The question is which pressure brings the density of Ca2TiSnO6 (Pmm2) to 4.79 g/cm³, within 0.02 g/cm³. Calculations with PBEsol in VASP answer it. Runs are possible only at 0, 4, 8 and 16 GPa.

At 0 GPa, the first result is 4.54 g/cm³.

The value so far is too low. It is known that pressure raises the density. This points to 8 GPa. The run there gave 4.80 g/cm³.

This is within the tolerance. The search ends.

By interpolation, the setting for exactly 4.79 g/cm³ is about 7.69 GPa.